Finding the biaxial strain in its plane that gives Ti2Br3Cl3 (single layer) the wanted mean nearest-neighbour distance

This search looks for the biaxial strain in its plane at which the mean nearest-neighbour distance of Ti2Br3Cl3 (single layer) hits 2.4329 Å to within 0.0005 Å, using PBEsol as implemented in GPAW. Runs are possible only at 0, +0.5, +1 and +2 %.

At +1 % the result is 2.4381 Å. The current result is too high. It helps to recall that stretching a crystal usually moves its atoms apart. Following that, we moved to +0.5 %, with a result of 2.4356 Å. The linear estimate from the two latest results is about −0.04 %. At 0 %, the nearest available setting, the result is 2.4331 Å. This is within the tolerance, and the search is complete after three runs.

All runs from the steps above are gathered here in order of execution.

| strain (%) | mean nearest-neighbour distance (Å) |
|---|---|
| 1 | 2.4381 |
| 0.5 | 2.4356 |
| 0 | 2.4331 |